For NaZr2BiO6 (R3), the biaxial strain in the (10-10) plane is varied until the volume per atom reaches 13.737 Å³ within 0.030 Å³, with each run calculated by MACE-MPA-0+D3(BJ) in MACE 0.3.16. At settings other than -2, -1, 0, +1 and +2 %, no runs could be done.

We start at 0 %, which gives 13.894 Å³. Up to this point the value was too high. It is known that stretching a crystal usually gives it more volume, so the search moved to −2 % and obtained 13.556 Å³. A linear estimate from the last two runs puts the target at about −0.9 %, so the next run is at −1 %, the nearest setting available. It gives 13.724 Å³. This is within the tolerance, so the search ended after three runs.